# Maximum zone-centre phonon frequency without LO shift among crystals that contain silicon

For 15 crystals that contain silicon, the maximum zone-centre phonon frequency without LO shift is not yet known. The crystal that reaches 335.99 cm⁻¹, within 30.00 cm⁻¹, is located by calculating the candidates successively with PBEsol in the unnamed plane-wave code.

The table below gives, for each candidate, the volume per atom obtained in earlier calculations.

\begin{tabular}{lr}
\hline
candidate & volume per atom (Å³) \\
\hline
HfSi7C8 (Pm) & 11.0 \\
MnFePdSi (F-43m) & 12.3 \\
Mo2SiC (P-6m2) & 12.3 \\
SiGePb6O2 (P4/mmm) & 23.9 \\
Co2NiSi6 (I4/mmm) & 12.6 \\
YAlSi2O7 (C2) & 10.9 \\
K2La2Si3O10 (I4/mmm) & 11.4 \\
BeAl2SiN4 (I-42m) & 9.4 \\
TaSiSb (P4/nmm) & 17.9 \\
Ti2TaWSi4 (Pmm2) & 14.8 \\
Ti2Pt2SiGe (R3m) & 16.9 \\
Si3N4 (P6\_3/m) & 10.5 \\
Mg2HfSiO6 (R3) & 10.0 \\
Si3Ge3Sn2 (P3m1) & 24.4 \\
TiSi2 (Cmcm) & 13.9 \\
\hline
\end{tabular}

Within crystals that contain silicon, earlier calculations show that a lower maximum zone-centre phonon frequency without LO shift mostly accompanies a larger volume per atom. Candidates are chosen with this in mind. Starting with TiSi2, one obtains a maximum zone-centre phonon frequency without LO shift of 466.47 cm⁻¹. This is too high, so a crystal with a larger volume per atom is taken next: Ti2TaWSi4, whose volume per atom is 14.8 Å³. It gives 422.90 cm⁻¹. According to a linear estimate, a volume per atom of approximately 16.6 Å³ should meet the target. The nearest of the remaining crystals is Ti2Pt2SiGe, whose volume per atom is 16.9 Å³, and the calculation gives 325.11 cm⁻¹. Its value lies within the tolerance, and this crystal is accordingly the one that was sought. The search required three runs.